For TiS (NiAs type), the strain along [0001] under uniaxial stress is varied until the transverse strain equals −0.226 % within 0.030 %. All runs use PBE in VASP 6.6.1. Calculations are possible at -1, -0.5, +0.5 and +1 % and at no other setting.

At −0.5 %, the first result is 0.170 %. The value so far is too high. Since a crystal that is stretched in one direction usually shrinks across it, +0.5 % was run next. It gave −0.165 %. Progress was made in the right direction, but more is needed. A run at +1 % gives −0.323 %. No setting meets the target. The results for the neighbouring settings +0.5 % and +1 % bracket −0.226 %, yet both fall outside the tolerance. +0.5 % comes closest, at −0.165 %. A straight line between the two results reaches the target near +0.69 %.